Among 9 crystals of space group P4/nmm, the aim was a minimum optical phonon frequency of 67.40 cm⁻¹ to within 2.00 cm⁻¹. Each candidate was calculated in turn with PBEsol in GPAW.

From earlier calculations, the candidates had the following values of bulk modulus:

| candidate | bulk modulus (GPa) |
|---|---|
| NaLiTe | 25.1 |
| InBi | 40.5 |
| BaClF | 47.9 |
| KMgP | 32.7 |
| KMgAs | 29.3 |
| CaMgSi | 51.2 |
| KMgSb | 24.9 |
| KMgBi | 21.9 |
| RbLiSe | 23.9 |

Among crystals of space group P4/nmm, earlier results had shown that the minimum optical phonon frequency was mostly higher where the bulk modulus was higher. We used this to pick candidates.

1. The search began with CaMgSi, at 138.60 cm⁻¹.
2. This was too high, so the next candidate had a lower bulk modulus: KMgSb, at 24.9 GPa. It gave 76.00 cm⁻¹.
3. Since the result was too high, we chose KMgBi, with a lower bulk modulus of 21.9 GPa. It gave 55.00 cm⁻¹.
4. Following a straight line through the last two points to a bulk modulus of about 23.7 GPa, we chose RbLiSe (23.9 GPa). The result was 68.37 cm⁻¹.

It met the target of 67.40 cm⁻¹, so no further crystals were examined.